One candidate at a time, rev-vdW-DF2 runs in VASP look for a crystal among 12 crystals that contain tungsten with a volume per atom of 20.096 Å³, within 0.200 Å³. Already known for all candidates is the mean atomic mass:

| candidate | mean atomic mass (u) |
|---|---|
| Ti2WMoS8 (P3m1) | 53 |
| WSn3Se5S3 (P3m1) | 86 |
| TaW3Se3S5 (Cm) | 94 |
| W2Sn3Se5S5 (P3m1) | 85 |
| Nb2WMoSe8 (Imm2) | 91 |
| WMo3S8 (P-6m2) | 61 |
| CrWSe4 (P-6m2) | 92 |
| ZrWSnTe6 (P3m1) | 129 |
| WMo3Te2S6 (Pm) | 77 |
| VWMo2S8 (P-6m2) | 57 |
| WSeS (Imm2) | 98 |
| TaWTeSe3 (P3m1) | 122 |

Earlier results for crystals that contain tungsten show that a higher mean atomic mass mostly goes with a larger volume per atom, which guides the choice.

First candidate: ZrWSnTe6, with a volume per atom of 28.959 Å³. To come down, the next choice is WMo3S8, whose mean atomic mass of 61 u is lower. It gives 17.877 Å³. From the last two results, a straight line points to a mean atomic mass near 75 u. WMo3Te2S6 is nearest among those left, with 77 u, and gives 19.866 Å³. A straight line through the last two results puts the target at a mean atomic mass of about 79 u. Of those left, W2Sn3Se5S5 comes nearest (85 u) and gives 22.414 Å³. Search closed without a match. The results so far and the search rule place the wanted crystal at a mean atomic mass between 77 u and 85 u, but none of the untried candidates falls in that range. The closest result was that of WMo3Te2S6, at 19.866 Å³.